At which biaxial strain in the (0001) plane does WSe2 (P6_3/mmc) reach a maximum zone-centre phonon frequency without LO shift of 305.22 cm⁻¹, within 0.50 cm⁻¹? We answer this with PBE+D3(BJ) calculations in VASP 6.6.1. Any run has to use one of 0, +1.2, +2.4 and +3.6 %.

The first run, at +2.4 %, gives 298.53 cm⁻¹.

Too low so far. To find the right direction, a second run at +3.6 % is made, giving 294.58 cm⁻¹.

The linear estimate from the last two runs is about +0.4 %. At 0 %, the nearest setting available, the result is 305.48 cm⁻¹.

The target of 305.22 cm⁻¹ is thus met within the tolerance after three runs.